### Finding the biaxial strain in the (0001) plane for a target elastic constant C11 in MgH2O2 (P-3m1)

At which biaxial strain in the (0001) plane does the elastic constant C11 of MgH2O2 (P-3m1) come to 143 GPa, within 2 GPa? This is answered with calculations in Quantum ESPRESSO, using PBE+D3(BJ). The available settings are limited to 0, +1, +2 and +3 %.

The first setting tried is 0 %. The calculation gives 166 GPa.

With the starting setting at the edge of what is available and its result above the target, the search can only proceed in one direction. It moves to +2 %, where the calculation returns 148 GPa.

Drawing a straight line through the last two results gives about +2.6 % for the target. The nearest setting available is +3 %. It yields 140 GPa.

Settings +2 % and +3 % sit next to each other in the range. Their results bracket the target of 143 GPa. Yet both are outside the tolerance. We report +3 % as the closest, with 140 GPa. A linear estimate between them gives about +2.6 %.